Which of the crystals of the Cu3Au type has the wanted maximum zone-centre phonon frequency without LO shift?

The goal is a maximum zone-centre phonon frequency without LO shift of 283.39 cm⁻¹, within 6.00 cm⁻¹. There are 11 crystals of the Cu3Au type to choose from, and each is calculated with LDA in VASP 6.6.1 only when needed. Known from earlier calculations, the mean nearest-neighbour distance of each candidate is given in the following table.

| candidate | mean nearest-neighbour distance (Å) |
|---|---|
| Ag3Bi | 3.00 |
| InAu3 | 2.92 |
| Ti3Hg | 2.85 |
| YSn3 | 3.25 |
| NbRh3 | 2.71 |
| V3Ag | 2.68 |
| LaIn3 | 3.29 |
| MgIn3 | 3.19 |
| FeNi3 | 2.44 |
| YIn3 | 3.19 |
| LiIn3 | 3.12 |

In earlier results for crystals of the Cu3Au type, crystals with a larger mean nearest-neighbour distance mostly show a lower maximum zone-centre phonon frequency without LO shift. That is the rule used here to select candidates.

Starting with MgIn3, the result is 167.91 cm⁻¹. Since the result is too low, we pick a crystal with a smaller mean nearest-neighbour distance, namely V3Ag (2.68 Å), and get 283.14 cm⁻¹. Here the search ends, since this is the crystal we wanted.